Crystals that contain tungsten screened for a wanted Debye temperature

This section identifies which of 15 crystals that contain tungsten has a Debye temperature of 436 K, within 10 K. We calculated candidates one by one with r2SCAN in VASP 6.6.1. For each candidate, the volume per atom is known from earlier calculations, as shown in the following table.

| candidate | structure | volume per atom (Å³) |
|---|---|---|
| MgW2 | cubic Laves | 18.040 |
| SrWO3 | cubic perovskite | 12.709 |
| TaFe2W | Heusler | 13.983 |
| TaAl10W | P312 | 15.467 |
| LuWO4 | Cmmm | 12.635 |
| Ba2CoWO6 | Fm-3m | 13.234 |
| WSi2 | P6_222 | 13.306 |
| Ni4W | I4/m | 11.382 |
| NbW | Fd-3m | 16.769 |
| WO3 | P6/mmm | 15.067 |
| PtW3 | Pm-3n | 15.755 |
| NbAl6W | Cmmm | 15.244 |
| WO3 | ReO3 type | 13.701 |
| TiWN2 | Pmm2 | 9.882 |
| WB2 | P6/mmm | 8.769 |

Among crystals that contain tungsten, a larger volume per atom mostly goes with a lower Debye temperature, according to earlier results. This trend guided the search.

TaFe2W was calculated first. It gives 320 K.

The value is too low. The next candidate, Ni4W, has a smaller volume per atom of 11.382 Å³ and gives 432 K.

It is therefore the crystal we were looking for. The search took two runs.